**Matching a required degree of spin polarisation near the Fermi level within crystals with the Heusler structure that contain silicon**

I am looking for a crystal among 11 crystals with the Heusler structure that contain silicon whose degree of spin polarisation near the Fermi level is 45.33 %, give or take 3.00 %. Each candidate is calculated separately with PBEsol in GPAW 26.7.0. I collected the volume per atom of the candidates from earlier calculations in the following table.

```
candidate,volume per atom (Å³)
CrRu2Si,12.58
MnAg2Si,15.47
CrFe2Si,10.66
MnFe2Si,10.64
MnRh2Si,13.06
Ru2ReSi,13.53
MnGa2Si,15.42
MnCo2Si,10.84
MnNi2Si,11.15
Co2MoSi,11.86
MnRu2Si,12.56
```

Earlier results for crystals with the Heusler structure that contain silicon show that those with a larger volume per atom mostly have a lower degree of spin polarisation near the Fermi level. This relation guides the choice among the candidates. The first candidate is CrFe2Si, with a degree of spin polarisation near the Fermi level of 98.19 %. That is too high, so the next candidate should have a larger volume per atom. I chose MnRh2Si, whose volume per atom is 13.06 Å³. It gives 5.16 %. A straight line through the last two points gives a target volume per atom of roughly 12.02 Å³. Among those left, Co2MoSi is closest at 11.86 Å³, and its result is 28.62 %. Linear estimate from the last two results: a volume per atom of about 11.01 Å³. Nearest remaining candidate: MnNi2Si, with 11.15 Å³. Result: 29.71 %. Below the target, so next comes MnCo2Si, whose volume per atom is smaller at 10.84 Å³. It gives 97.13 %. Search status: ended without a candidate. The guiding rule, applied to the results so far, places the wanted volume per atom between 10.84 Å³ and 11.15 Å³. None of the candidates I have not yet tried lies in that window. For reference, the closest value I obtained was 29.71 %, for MnNi2Si.